## Finding a crystal with a wanted band gap among crystals that contain nitrogen

The task is to find which of 10 crystals that contain nitrogen comes to a band gap of 1.16 eV, allowing 0.09 eV. The candidates are calculated with LDA in Quantum ESPRESSO, one at a time. The crystal structures used here had been relaxed beforehand with a different method, r2SCAN. Each candidate's mean atomic mass is known in advance and appears in the table below.

| candidate | structure | mean atomic mass (u) |
|---|---|---|
| Zr5HfN6 | P-6m2 | 59.89 |
| InBN2 | P-4m2 | 38.41 |
| WN | P6_3mc | 98.92 |
| SiSn2N4 | P2_1/m | 45.93 |
| Al8SbAs4PN2 | Fmm2 | 43.52 |
| TiSiN2O | Cc | 23.99 |
| ScIn3N4 | P3m1 | 55.68 |
| ZrV3N4 | I4/mmm | 37.51 |
| CaMgHN | C2 | 19.85 |
| In4SbN3 | Pmm2 | 77.88 |

Earlier results for crystals that contain nitrogen show that those with a higher mean atomic mass mostly have a lower value of the band gap. This was used to guide the choice of candidates.

CaMgHN is calculated first, with a result of 2.23 eV.

Since the result is above the target, a crystal with a higher mean atomic mass is chosen next. This is SiSn2N4, whose mean atomic mass is 45.93 u, and it gives 1.11 eV.

This is within the tolerance of the target, so this crystal is the one that was looked for.